Tuning the change in volume per atom of HCl (I4mm) through the pressure

To find the pressure that gives HCl (I4mm) a change in volume per atom of -21.3 % (within 0.6 %), I ran UPET 0.3.1 with PET-MAD-S 1.6+D3(BJ) at several settings. Keep in mind that the settings are limited to 1, 2, 3 and 4 GPa.

I started at 3 GPa. That gave -18.2 %.

That was above the target, and one run can't show the direction. A second run at 4 GPa gave -21.2 %. This lies within the tolerance of the target. The search took two runs.